**The search for a specified elastic constant C44 among crystals of the CsCl type**

We look among 14 crystals of the CsCl type for one with an elastic constant C44 of 20.50 GPa, within 5.00 GPa. The candidates are calculated one after the other with PET-MAD-S 1.6, using UPET. For each candidate, the volume per atom is already known from previous calculations. These values are collected below.

| candidate | volume per atom (Å³) |
|---|---|
| LuHg | 23.70 |
| LaZn | 26.23 |
| YHg | 25.65 |
| ZrOs | 17.52 |
| AlIr | 13.47 |
| CdCu | 15.70 |
| ZrRu | 17.49 |
| NbMo | 16.85 |
| TlCl | 28.30 |
| CdAg | 18.77 |
| AlRu | 13.24 |
| MgRh | 14.71 |
| TlI | 38.57 |
| CdAu | 18.83 |

Earlier results for crystals of the CsCl type show that those with a larger volume per atom mostly have a lower elastic constant C44. This guides the choice of the next candidate. For the first candidate, AlRu, the elastic constant C44 comes out at 124.05 GPa. As the result lies above the target, the next choice is TlCl, with a larger volume per atom of 28.30 Å³. It gives 8.64 GPa. The last two results, taken on a straight line, point to a volume per atom of about 26.75 Å³. We therefore take LaZn, whose volume per atom of 26.23 Å³ is nearest, and obtain 21.74 GPa. The result fits the target, so this is the crystal in question. In all, three runs were made.